## Screening crystals of space group Fd-3m for a target mean nearest-neighbour distance

Task: find which of 14 crystals of space group Fd-3m has a mean nearest-neighbour distance of 2.1307 Å, within 0.0100 Å. Mean nearest-neighbour distance is calculated one candidate at a time with MACE-MPA-0+D3(BJ) in MACE 0.3.16. Known mean atomic mass for all candidates is listed below.

| candidate | mean atomic mass (u) |
|---|---|
| Si3N4 | 20 |
| Bi2O3 | 93 |
| GeO2 | 35 |
| In2Ge2O7 | 44 |
| Sn3N4 | 59 |
| Ta2Zn2O7 | 55 |
| Ba2Ta2O7 | 68 |
| Ca2Nb2O7 | 34 |
| Ru2Bi2O7 | 67 |
| Sr2Ta2O7 | 59 |
| Ge3N4 | 39 |
| Ca2Ta2O7 | 50 |
| La2AsN | 92 |
| Zr3N4 | 47 |

Earlier results for crystals of space group Fd-3m mostly pair a higher mean atomic mass with a larger mean nearest-neighbour distance. The next candidate is chosen on that basis.

Starting with Ge3N4, the calculated mean nearest-neighbour distance is 1.9305 Å.

The value is too low. Ta2Zn2O7, whose mean atomic mass is higher at 55 u, gives 2.0354 Å.

Estimating linearly, the target corresponds to a mean atomic mass of about 70 u. Ba2Ta2O7, at 68 u, is run next and gives 2.1361 Å.

With this result inside the tolerance, this crystal is the answer. The search ends.